The question here is at which biaxial strain in the (10-10) plane the density of SrGaSiH (P3m1) reaches 4.29 g/cm³, within 0.02 g/cm³. It is answered with HSE06 calculations in VASP. For this question the available runs cover -2.4, -1.2, 0, +1.2 and +2.4 % only.

The first run, at +1.2 %, gives 4.04 g/cm³. The value so far is too low, and since stretching a crystal usually lowers its density, the next setting to try is -1.2 %, which gives 4.20 g/cm³. A straight line through the last two runs reaches the target at about -2.5 %. The nearest available setting is -2.4 %, which gives 4.28 g/cm³. The result lies within the allowed deviation from the target, so the search ends after three runs.

The table that follows lists each of these runs in turn, in the order they were made.

```
strain (%)  density (g/cm³)
1.2                    4.04
-1.2                   4.20
-2.4                   4.28
```